### Search over strain along [010] under uniaxial stress for a chosen minimum direct gap of MgZnCdHg3Te6 (P1)

At which strain along [010] under uniaxial stress does the minimum direct gap of MgZnCdHg3Te6 (P1) come to 0.62 eV, within 0.01 eV? This was answered with r2SCAN calculations in GPAW 26.7.0. Runs were possible only at 0, +1.2, +2.4 and +3.6 %.

The first run, at 0 %, gave 0.65 eV. An initial value above the target, obtained at the limit of the range, left settings on only one side to try. Next was +2.4 %: 0.56 eV. From a straight line through the last two points, the target lay at about +0.8 %. A run at the nearest available setting, +1.2 %, returned 0.61 eV. This was close enough to 0.62 eV to end the search. In total it took three runs.